### Finding the right pressure for a chosen volume per atom in V2Ni (antifluorite)

At which pressure does the volume per atom of V2Ni (antifluorite) reach 13.6 Å³, give or take 0.1 Å³? Calculations with PBE in VASP 6.6.1 can answer that. Results can be obtained for 0, 3, 6 and 12 GPa and nothing in between.

We start at 0 GPa and get 14.5 Å³. The value so far is too high. Since pressure lowers the volume per atom, the next setting to try is 6 GPa, which gives 14.0 Å³. The last two runs, joined by a straight line, reach the target at roughly 10.8 GPa. So the next run is at 12 GPa, the nearest setting available, giving 13.6 Å³. That is within the tolerance, so the search ends here after three runs.